## Finding the thickness of a film with (11-20) faces that gives BaSi2 (CdI2 type) a chosen surface energy

The question here is which thickness of a film with (11-20) faces brings the surface energy of BaSi2 (CdI2 type) to 0.621 J/m², with a tolerance of 0.007 J/m². The runs were done with PBEsol in SIESTA 5.4.2. Keep in mind that runs can be done only at 4.1, 6.1, 8.2 and 10.2 Å.

We start at 4.1 Å and obtain 0.771 J/m². An extreme setting was used first, and the result was too high. The remaining candidates all lie on one side of it. Next is 8.2 Å, with a result of 0.643 J/m². That moved toward the target but not far enough. The next run, at 10.2 Å, gives 0.623 J/m². The result lies within the tolerance, and the search is done after three runs.